For HgSe (rock salt), we searched for the pressure yielding a Fermi velocity of 7.2 ×10⁵ m/s within 0.1 ×10⁵ m/s, with each run calculated at the PBEsol level in GPAW 26.7.0. Runs can be carried out only at 0, 1.5, 3, 4.5 and 6 GPa, with no intermediate settings.

At 0 GPa, the initial run returns 6.8 ×10⁵ m/s. With the first run placed at one end of the range of settings and its result too low, all remaining candidates lie on a single side. Among them, 3 GPa comes next, and it gives 7.2 ×10⁵ m/s. With 7.2 ×10⁵ m/s at 3 GPa, the target of 7.2 ×10⁵ m/s is reached after two runs.